# A worked example: strain along [11-20] under uniaxial stress and the volume per atom of NiCO3 (R-3c)

The task is to find the strain along [11-20] under uniaxial stress at which NiCO3 (R-3c) has a volume per atom of 9.295 Å³. A result within 0.006 Å³ counts. We use PET-OMat-S in UPET. The available settings are -1, 0, +1 and +2 %. No values in between can be computed here.

The first run is at 0 %. It gives 9.337 Å³. We are too high at the moment. Recall that stretching a crystal usually gives it more volume. This points us to -1 %, which gives 9.298 Å³. The result lies within the tolerance. The search is over after two runs.